The strain along [0001] under uniaxial stress required for the volume per atom of WMo3Te6Se2 (P3m1) to reach 25.524 Å³, within a tolerance of 0.030 Å³, is located by a series of rVV10 runs in the unnamed plane-wave code. Only the settings -1.5, -0.75, 0, +0.75 and +1.5 % were accessible to the calculations.

The search is started at 0 %, where 25.224 Å³ is obtained. The current value was too low. Given that stretching a crystal usually gives it more volume, a run at +1.5 % was carried out, and 25.540 Å³ was found. This result is within the tolerance, so the search was concluded.